To find the biaxial strain in the (0001) plane at which Ni2Pt (P-3m1) has a density of 13.79 g/cm³ (within 0.03 g/cm³), I ran SevenNet-0 calculations in SevenNet. The set of possible settings is fixed: -3, -2, -1 and 0 %.

A first calculation at 0 % returns 13.57 g/cm³. So far the value is too low. The next setting follows from the fact that stretching a crystal usually lowers its density, which points to -1 %. Its result is 13.71 g/cm³. A linear estimate from the last two points puts the target near -1.6 %. The closest setting that can be run is -2 %, and it gives 13.85 g/cm³. No available setting hits 13.79 g/cm³ within the tolerance. The target falls between -2 % and -1 %, and of these -2 % comes closest with 13.85 g/cm³. Linear interpolation between them puts the target at roughly -1.6 %.